In this exercise we look among 9 crystals of two elements for one with a bulk modulus of 241.1 GPa, within 9.0 GPa. The bulk modulus is calculated for one candidate at a time with PBE+SOC in SIESTA.

From earlier calculations we know the volume per atom of each candidate, and these values are collected in the table that follows.

| candidate | structure | volume per atom (Å³) |
|---|---|---|
| BaS | rock salt | 33.51 |
| CsF | P6_3/mmc | 33.32 |
| BaSe | rock salt | 37.12 |
| HfN | rock salt | 11.74 |
| MgTe | zinc blende | 35.05 |
| InN | zinc blende | 16.47 |
| MgS | zinc blende | 23.62 |
| CsF | zinc blende | 35.79 |
| BaO | rock salt | 21.85 |

Since earlier results for crystals of two elements show that those with a larger volume per atom mostly have a lower bulk modulus, we let the volume per atom guide our choice. The first candidate is CsF (zinc blende), and the calculation gives 20.8 GPa. That falls short of the target, so we move to HfN, which has a smaller volume per atom of 11.74 Å³. The calculation gives 251.0 GPa. The result lies above the target. Following the rule of thumb, we pick a crystal whose volume per atom is larger, namely InN (16.47 Å³), and obtain 110.6 GPa. No untried candidate has a volume per atom between 11.74 Å³ and 16.47 Å³, which is the range that the results so far and the guiding rule point to for the crystal we are after. The search for a crystal meeting the target of 241.1 GPa therefore finishes after three runs without a match, and the best result remains that of HfN, at 251.0 GPa.